The aim is to find the thickness of a film with (10-10) faces at which Li2ZrF6 (P-31m) attains an electron affinity of 2.057 eV (tolerance 0.010 eV). Calculations with LDA in SIESTA are used to answer this. The geometries were not optimised in these runs but taken from relaxations performed with PBEsol. Results can be obtained at 4.3, 8.6, 12.9 and 17.2 Å. Intermediate or additional settings are not available.

The search begins at 8.6 Å, which gives 2.185 eV. The first value lies above the target. To determine which way to proceed, a second calculation is made at 12.9 Å, giving 2.236 eV.

The change moved away from the target. The next run is therefore made on the opposite side, at 4.3 Å, and yields 2.055 eV. This lies within the tolerance, and the search ends here.

Table of all runs, listed in the order of execution:

```
thickness (Å)  electron affinity (eV)
8.6                             2.185
12.9                            2.236
4.3                             2.055
```